Objective: find the biaxial strain in the (111) plane at which the volume per atom of CoSi2 (fluorite) reaches 12.830 Å³ within 0.008 Å³. Each run is a SevenNet-l3i5 calculation in SevenNet 0.13.0. Runs are available only at the following settings: -1.5, -1, -0.5 and 0 %.

First run: setting 0 %, result 12.880 Å³. As stretching a crystal usually gives it more volume, a value that is too high indicates on which side to continue. The next run uses -1 % and yields 12.774 Å³. A straight line through the last two runs reaches the target at about -0.47 %. The nearest available setting is -0.5 %, which gives 12.826 Å³. The tolerance is met. No further runs are made.